Using PET-OMat-S+D3(BJ) in UPET 0.3.1, the surface energy was computed candidate by candidate to find, among 12 films with (010) faces, one at 1.635 J/m² within 0.080 J/m².

Earlier calculations had provided the mean nearest-neighbour distance for every candidate, as summarised in the following table.

\begin{tabular}{lrrr}
\hline
candidate & crystal structure & film & mean nearest-neighbour distance (Å) \\
\hline
Li3Al2GaO6(010) & C2/m & 4.3 Å & 1.86 \\
Lu2In3N5(010) & Immm & 9.5 Å & 2.30 \\
ZnCdSe2(010) & Pmc2\_1 & 21.6 Å & 2.50 \\
NbGaO4(010) & Cmmm & 6.7 Å & 1.95 \\
V2O5(010) & Pmmn & 17.3 Å & 1.72 \\
Al2In3SbP4(010) & Cm & 4.1 Å & 2.43 \\
GaIn4AsP4(010) & Cm & 6.2 Å & 2.49 \\
Mg2Zn4Te3S3(010) & Cm & 12.4 Å & 2.40 \\
BaCl2(010) & Pnma & 9.3 Å & 3.05 \\
Sc4AlN5(010) & Immm & 6.6 Å & 2.16 \\
Li2TiO3(010) & C2/c & 12.8 Å & 1.94 \\
NbVO5(010) & Cm & 9.3 Å & 1.77 \\
\hline
\end{tabular}

For films with (010) faces, earlier results indicated that the surface energy was mostly lower when the mean nearest-neighbour distance was larger. The choice of candidates followed this trend. We began with ZnCdSe2(010), which gave 0.458 J/m². The value lay below the target, and the search moved to a smaller mean nearest-neighbour distance. The candidate Li2TiO3(010), with a mean nearest-neighbour distance of 1.94 Å, gave 2.495 J/m². Drawing a straight line through the last two results gave an estimated mean nearest-neighbour distance of about 2.18 Å. The closest remaining candidate was Sc4AlN5(010), with 2.16 Å, which gave 1.627 J/m². The result met the target of 1.635 J/m² within the tolerance, and this crystal was taken as the one sought.